Finding the pressure that gives Si6GeSn (P-42m) a chosen mean nearest-neighbour distance

For Si6GeSn (P-42m), the mean nearest-neighbour distance depends on the pressure. The search seeks a mean nearest-neighbour distance of 2.429 Å, within 0.001 Å. The calculations use tblite with GFN1-xTB. The possible settings are 0, 0.5, 1, 1.5 and 2 GPa. Values between them were not calculated.

The first run is made at 0 GPa. The result is 2.443 Å. So far the value was too high. The search moved to 1 GPa because pressure usually brings the atoms closer together. This run gave 2.433 Å.

A straight line through the last two runs reaches the target at about 1.40 GPa. The nearest available setting is 1.5 GPa. It gives 2.429 Å. This is within the tolerance, and the search ended.